A value of the biaxial strain in the (0001) plane is looked for at which the density of SrGaGeH (P3m1) lies within 0.01 g/cm³ of 4.87 g/cm³. The calculations are done in SIESTA 5.4.2 with vdW-DF-C09. Calculations can be run only at the following settings: 0, +1, +2 and +3 %.

The first run is made at 0 %, and a value of 5.07 g/cm³ is obtained. The result obtained so far is too high. This can be corrected by using the fact that stretching a crystal usually lowers its density. On that basis +1 % is chosen, giving 5.00 g/cm³. A linear estimate from the last two runs puts the target at about +2.9 %. Since the nearest setting that can be used is +3 %, the next run is made there. It gives 4.87 g/cm³. The difference from the target, 4.87 g/cm³, is now within the tolerance, so the search can be ended.